The target is a formation energy of -0.981 eV/atom, within 0.100 eV/atom, and the candidates are 8 crystals that contain magnesium. Calculations with WC in SIESTA are run for one of them at a time.

The following table lists the mean nearest-neighbour distance for each candidate, taken from earlier calculations.

| candidate | structure | mean nearest-neighbour distance (Å) |
|---|---|---|
| MgAl3 | Cmmm | 2.9230 |
| Mg3SeO2 | P-3m1 | 2.3032 |
| Mg2ZnPd | Heusler | 2.7639 |
| Mg2ZrHfO6 | P4/mmm | 2.1940 |
| Mg2SiO4 | spinel | 1.7925 |
| Mg2ZrO4 | spinel | 2.0172 |
| Mg2Ag2CS | P4mm | 2.2483 |
| Mg3ZnF8 | C2/m | 2.0096 |

We are guided by earlier results for crystals that contain magnesium, in which those with a larger mean nearest-neighbour distance mostly show a higher formation energy. Our first choice is Mg2SiO4. The result is -2.855 eV/atom. That is too low, so we turn to a crystal with a larger mean nearest-neighbour distance: Mg3SeO2, whose mean nearest-neighbour distance is 2.3032 Å. It gives -2.024 eV/atom. We are below the target, so we move to a larger mean nearest-neighbour distance and take Mg2ZnPd (2.7639 Å). The result is -0.424 eV/atom. After three runs, the search ends without a match. Going by the results so far and the rule we used to guide the search, the crystal we want should have a mean nearest-neighbour distance between 2.3032 Å and 2.7639 Å. None of the untried candidates lies in that interval. The closest result was that of Mg2ZnPd, at -0.424 eV/atom.